# Finding the biaxial strain in the (0001) plane that brings Zn3CdHgS5 (R3m) to a chosen strain normal to the plane

To find where the strain normal to the plane of Zn3CdHgS5 (R3m) comes to −1.180 %, within 0.100 %, we vary the biaxial strain in the (0001) plane and calculate each setting with r2SCAN in VASP 6.6.1. Each candidate setting must come from this list: -1.6, -0.8, +0.8 and +1.6 %.

A first calculation at −0.8 % yields 0.554 %. So far the result is too high, and physics points the way: a crystal that is stretched in a plane usually gets thinner across it. The search therefore tries +0.8 % and obtains −0.541 %.

A straight line through the last two runs reaches the target at about +1.73 %. The nearest available setting is +1.6 %, and it gives −1.139 %. That meets the target of −1.180 % within the tolerance, so no further runs are needed.